Search for the biaxial strain in the (001) plane that gives GeO2 (rutile) the wanted minimum direct gap

The aim is to find the biaxial strain in the (001) plane at which GeO2 (rutile) has a minimum direct gap of 3.8 eV (within 0.1 eV), using mBJ calculations carried out with VASP 6.6.1. Structural relaxation had been carried out separately with PBEsol, prior to the calculations reported here. Only the settings -1.5, 0, +1.5 and +3 % were accessible in the calculations.

The first run, at 0 %, gives 3.5 eV. A second run at +3 % is needed, since the first value lies below the target and says nothing about the direction. It returns 3.3 eV. Reversing direction after the last step, the calculation at -1.5 % gives 3.7 eV. The result meets the target of 3.8 eV within the tolerance, which ends the search.